### Band gap across crystals of space group R3: progress toward a match

We set out to find which of 10 crystals of space group R3 has a band gap of 2.8 eV, within 0.1 eV, calculating the band gap with r2SCAN in GPAW for one candidate at a time.

The mean atomic mass of every candidate is already known and is listed in the table below.

| candidate | mean atomic mass (u) |
|---|---|
| SiGe4Sn3 | 84.34 |
| Pd4SeS7 | 60.76 |
| Co3IrSi3Ge | 65.74 |
| Si5SnC6 | 27.60 |
| K6NbAsSe8 | 64.64 |
| LuAl2InO6 | 43.97 |
| Al3Ga3WO12 | 35.05 |
| Si3Sn3N8 | 39.46 |
| ZrSi5Ge2C4 | 35.41 |
| Ru4Si3Ge | 70.15 |

For crystals of space group R3, previous results indicate that the band gap tends to be smaller where the mean atomic mass is higher, and the choice of the next candidate followed this trend. The search opened with Pd4SeS7, which gave 0.0 eV. With the value below the target, we moved to Si5SnC6, whose mean atomic mass of 27.60 u is lower, and found 2.8 eV. This is the crystal that was sought, so the search ended here after two runs.